## Locating the thickness of a film with (010) faces at which NbW (Cmmm) attains a prescribed density of states near the Fermi level

We ask what thickness of a film with (010) faces brings the density of states near the Fermi level of NbW (Cmmm) to 1.16 states/eV per atom, allowing a deviation of 0.02 states/eV per atom. The answer is sought through calculations with r2SCAN in GPAW. The search is confined to the settings 4.5, 6.8, 9.1 and 11.3 Å, since these are the only ones at which a run can be made.

A first calculation at 6.8 Å yields 0.94 states/eV per atom.

This is too low, and since a single run does not show which way to go, a second run is made at 4.5 Å. It gives 1.16 states/eV per atom.

With this value inside the tolerance, the search comes to an end.